**Which biaxial strain in the (10-10) plane brings the minimum direct gap of GaInO3 (R3c) to a set value?**

Which biaxial strain in the (10-10) plane gives GaInO3 (R3c) a minimum direct gap of 1.64 eV, to within 0.01 eV? Runs with PBEsol in VASP 6.6.1 settle the question. You can run the calculation only at -1, 0, +1 and +2 %.

The search begins at 0 %, which gives 1.74 eV. That is too high, and one run does not show which way to go, so the second run uses +2 %. It gives 1.52 eV. A straight line through the last two runs reaches the target at about +0.9 %. The nearest available setting is +1 %, which gives 1.64 eV. With this result the search is complete.